At which biaxial strain in the (100) plane does the volume per atom of W3MoO12 (I4mm) reach 14.13 Å³, within 0.04 Å³? This was determined with PET-OMat-S calculations in UPET. Runs are restricted to -1.5, -0.75, 0, +0.75 and +1.5 %.

The search begins at +0.75 %, where the result is 14.51 Å³. Because stretching a crystal usually gives it more volume, a result that is too high points to 0 % as the next setting. That run gives 14.32 Å³.

Next, -0.75 % is chosen as the available setting nearest to -0.75 %, where a straight line through the last two results meets the target. It gives 14.12 Å³. Since this is within the tolerance, no further runs are needed, and the search is complete after three runs.